Finding the biaxial strain in the (001) plane at which Hg2SO4 (P2/c) reaches a given band gap

Hg2SO4 (P2/c): which biaxial strain in the (001) plane gives a band gap of 1.941 eV, to within 0.005 eV? Calculations with rev-vdW-DF2 in VASP should answer this. Calculations are limited to the settings -3, -2, -1 and 0 %.

Began at -1 % and got 1.889 eV. Result below target, direction not yet known. A further run at -3 % gives 1.944 eV. This is close enough to 1.941 eV, so the search ends here, after two runs.